Among 10 crystals of space group I-4, one with a bulk modulus of 44.8 GPa, within 2.0 GPa, was sought. Each candidate was calculated in turn with WC in SIESTA 5.4.2. Values of the formation energy were available from earlier calculations for all candidates. They are collected in the table below.

```
candidate,formation energy (eV/atom)
ZnCu2SiS4,-0.66
MgHgSn2As4,-0.15
AlGaAg2Te4,-0.20
GaInHgTe4,-0.27
Li2LuYF8,-3.87
InTlAg2S4,-0.34
MgHgPb2As4,0.00
Al2CuAuSe4,-0.48
MgCdSi2As4,-0.20
ZnCdSn2Sb4,0.05
```

The choice of the next candidate was guided by earlier results for crystals of space group I-4: in these, a higher formation energy was mostly found together with a lower bulk modulus.

The search started from MgHgSn2As4, which gave 52.5 GPa. Being too high, this pointed to a crystal with a higher formation energy. The choice was ZnCdSn2Sb4, with 0.05 eV/atom, and it gave 44.1 GPa. This crystal met the target of 44.8 GPa and was therefore the one sought.